The question here is which of 16 aluminium-doped crystals that contain lead has a change in volume per atom of 2.87 %, within 0.20 %. The change in volume per atom is calculated for one candidate at a time with PET-OMat-S in UPET.

Earlier calculations give the distance to the site's neighbours of each candidate, as listed below.

| candidate | crystal structure | defect | mean distance to neighbours (Å) |
|---|---|---|---|
| GaHg2PtPb2 | R-3m | Al-doped, cell of 24 atoms | 2.991 |
| CdPb3Se4 | R-3m | Al-doped, cell of 32 atoms | 2.697 |
| SnPb5Se6 | P2/m | Al-doped, cell of 24 atoms | 2.687 |
| SnPb4TeSe4 | Cm | Al-doped, cell of 30 atoms | 2.687 |
| Si3Pb | R3m | Al-doped, cell of 28 atoms | 2.594 |
| Si14GePb | P-42m | Al-doped, cell of 32 atoms | 2.451 |
| Rb2PbO3 | Cmc2_1 | Al-doped, cell of 36 atoms | 1.899 |
| PbS2 | Ibam | Al-doped, +1% biaxial strain in the (100) plane, cell of 24 atoms | 2.828 |
| Pb5Se3S2 | C2/m | Al-doped, cell of 30 atoms | 2.678 |
| BaZr2PbO6 | Pmm2 | Al-doped, cell of 40 atoms | 1.836 |
| MgPbTeSe | R3m | Al-doped, cell of 28 atoms | 2.813 |
| SnPb2O4 | P4_2/mbc | Al-doped, cell of 28 atoms | 1.984 |
| SnPb3S4 | Cmmm | Al-doped, cell of 32 atoms | 2.640 |
| HfPbO3 | R3c | Al-doped, cell of 30 atoms | 2.056 |
| Ti3PbO8 | Cmmm | Al-doped, cell of 48 atoms | 1.961 |
| SiPbC2 | P-4m2 | Al-doped, cell of 32 atoms | 2.053 |

Within aluminium-doped crystals that contain lead, earlier results show that the change in volume per atom is mostly larger where the distance to the site's neighbours is larger. This tendency guides the selection. A first calculation for Al-doped BaZr2PbO6 yields 0.50 %. With the value too low, Al-doped Si14GePb follows, having a larger distance to the site's neighbours of 2.451 Å. It gives 0.94 %. The result is too low, so the next candidate should have a larger distance to the site's neighbours: Al-doped PbS2, at 2.828 Å, which gives 1.68 %. To bring the value up, the next candidate is Al-doped GaHg2PtPb2, whose distance to the site's neighbours is larger at 2.991 Å. The result is 2.74 %. The tolerance is satisfied, which identifies this crystal as the one the search was looking for.